The question addressed is which of 12 crystals that contain gallium reaches a band gap of 1.306 eV, within 0.080 eV. The band gap is obtained candidate by candidate from PBE calculations in the unnamed code. Earlier calculations provide the mean nearest-neighbour distance for every candidate, as given in the following table.

| candidate | mean nearest-neighbour distance (Å) |
|---|---|
| Sr3CaLiGaAs4 (Cm) | 2.74 |
| Al4Ga4SiGe3O20 (P1) | 1.79 |
| Ga2S3 (R-3) | 2.45 |
| AlGa2InSb3As (Cm) | 2.63 |
| Al3Ga2InN6 (P3m1) | 1.94 |
| Ga3In2N5 (R-3m) | 2.20 |
| Ga2AsN (P-4m2) | 2.16 |
| Y2AlGaN4 (P3m1) | 2.02 |
| Ga5InN6 (P3m1) | 1.98 |
| GaInGeSe4 (I-4m2) | 2.65 |
| Y2GaN3 (P3m1) | 2.12 |
| ScAlGaInN4 (Pm) | 1.98 |

Among crystals that contain gallium, a larger mean nearest-neighbour distance has in earlier results mostly gone with a smaller band gap, and the selection is guided accordingly.

The first calculation, for Sr3CaLiGaAs4, gives 0.155 eV. Since the result is too low, the search moves to a smaller mean nearest-neighbour distance. The candidate Ga2S3, whose mean nearest-neighbour distance is 2.45 Å, gives 0.246 eV. The value is below the target. A smaller mean nearest-neighbour distance is therefore sought, and Y2GaN3 (2.12 Å) is calculated next, giving 0.573 eV. This is too low, so a crystal with a smaller mean nearest-neighbour distance is taken next. The choice is Al3Ga2InN6, with a mean nearest-neighbour distance of 1.94 Å, and it gives 1.268 eV. Accordingly, this is the crystal sought, and the search is concluded.